Tuning the mean nearest-neighbour distance of Co3PtSi4 (R3) by shear strain between [0001] and [1-100]

This search aimed to find the shear strain between [0001] and [1-100] that brings the mean nearest-neighbour distance of Co3PtSi4 (R3) to 2.3544 Å, within 0.0007 Å. All runs used PBE in CP2K. Calculations could be set up at 0, +1.2, +2.4 and +3.6 % and at no other settings.

Starting at 0 %, we obtained 2.3631 Å. After the first run at the end of the range gave too high a value, the only settings left were on one side of it. We ran +2.4 % next. The result was 2.3544 Å. This was within the tolerance, so the search ended after two runs.